Choosing the pressure for a set lattice parameter c in TiNbIr2O8 (Cmmm)

Wanted is the pressure at which the lattice parameter c of TiNbIr2O8 (Cmmm) comes to 6.1916 Å, give or take 0.0030 Å. The answer comes from calculations with PET-OMAD-S in UPET 0.3.1. Runs are possible only at 0, 4, 8 and 12 GPa.

A first calculation at 0 GPa yields 6.2114 Å. So far the value is too high. It is known that pressure usually shortens the lattice parameters. This points to 4 GPa as the next setting. The result is 6.1909 Å.

This is within the tolerance of the target. The search ends with two runs in total. An exact value of 6.1916 Å would lie at about 3.86 GPa, by interpolation between the runs.